We search for the strain along [100] under uniaxial stress that sets the uniaxial stress of Cu4SbAs (P4mm) to -1.10 GPa within 0.20 GPa. Each run uses PET-OMAD-S in UPET 0.3.1. Calculations are available only at -2, -1, +1 and +2 %.

The first run, at +1 %, gives 0.99 GPa. The result to date is too high. The next step follows from the fact that more stretching needs more tensile stress. Setting -2 % gives -1.96 GPa. A linear estimate places the target near -1.1 %. The closest available setting is -1 %. The run gives -1.01 GPa. The search is complete after three runs, as this result lies within the tolerance.